### Which pressure gives SiGe (P1) the lattice parameter b we want

Take SiGe (P1). Which pressure gives it a lattice parameter b of 5.84 Å, to within 0.01 Å? We'll find out by running AM05 in SIESTA. We can't pick any setting we like. We can run at 0, 2.5, 5 and 10 GPa, and only there.

We start at 0 GPa. That gives 5.90 Å. The last value was too high. We know pressure usually shortens the lattice parameters. That tells us the side to search. 5 GPa is next, and it gives 5.78 Å. A linear estimate from the last two runs says about 2.5 GPa. Closest available is 2.5 GPa. It gives 5.84 Å. That is close enough to 5.84 Å. The search is done after three runs.